Share of Cd replaced by Hg needed for a given density in AlCd2Pd (Pm)

Target for AlCd2Pd (Pm): density of 10.90 g/cm³, tolerance 0.20 g/cm³. The setting varied is share of Cd replaced by Hg. Calculations use PBEsol in Quantum ESPRESSO. Only 0, 25, 50, 75 and 100 % are open for calculation.

The first calculation, at 100 %, returns 11.77 g/cm³. Too high on the first run, which already used an extreme setting. The search can only continue on the opposite side. 50 % gives 10.07 g/cm³. Drawing a line through the last two results gives about 74 %. At 75 % the result is 10.90 g/cm³. This result is close enough to 10.90 g/cm³, and the search ends.